The Fermi velocity of MgAg (CsCl type) as a function of pressure

The aim is to find the pressure that brings the Fermi velocity of MgAg (CsCl type) to 13.360 ×10⁵ m/s, within 0.010 ×10⁵ m/s. Each run is a PBEsol calculation in Quantum ESPRESSO. For reference, the available settings are 0, 2, 4, 6 and 8 GPa, and no others.

The search starts at 0 GPa, with a result of 13.273 ×10⁵ m/s. Since the first run already used the outermost setting and fell short, only one side of the range is left to try. With 4 GPa, the value comes out at 13.393 ×10⁵ m/s. From the last two runs, a linear estimate gives roughly 2.9 GPa. The next run is at 2 GPa, the nearest available setting, with a result of 13.335 ×10⁵ m/s. The search ends without a match. The target of 13.360 ×10⁵ m/s lies between the results for 2 GPa and 4 GPa, two neighbouring settings, but neither is within the tolerance. The closest is 2 GPa, with 13.335 ×10⁵ m/s. A straight line between the two results reaches the target at about 2.9 GPa.